Objective: find the biaxial strain in the (0001) plane at which the volume per atom of FeNi2TeO6 (R3) reaches 10.769 Å³, within 0.020 Å³. Method: PBE calculations in VASP. Only the settings -2, -1, 0, +1 and +2 % can be run.

The search starts at 0 %, which gives 10.986 Å³. Status: too high. Because stretching a crystal usually gives it more volume, the search moves to -2 %, which yields 10.771 Å³. This meets the target. Final setting: -2 %. Final value: 10.771 Å³. Runs used: two runs.